The search described below seeks the biaxial strain in the (001) plane at which TaPb2BiO6 (Amm2) has a volume per atom of 17.90 Å³, within 0.01 Å³, with every run done with SevenNet-0 in SevenNet 0.13.0. Runs are available at 0, +0.8, +1.6 and +2.4 % and at no other settings, which means the setting in question can only be one of these.

At 0 %, the first value obtained is 17.74 Å³. It is known that stretching a crystal usually gives it more volume. With the current value too low, this pointed the search toward +0.8 %, and the run there gave 17.79 Å³. A linear estimate from the last two results places the target near +2.56 %. The closest setting available is +2.4 %, where the value is 17.90 Å³. Since the value is within the tolerance, the search ends at this run, having used three runs in total.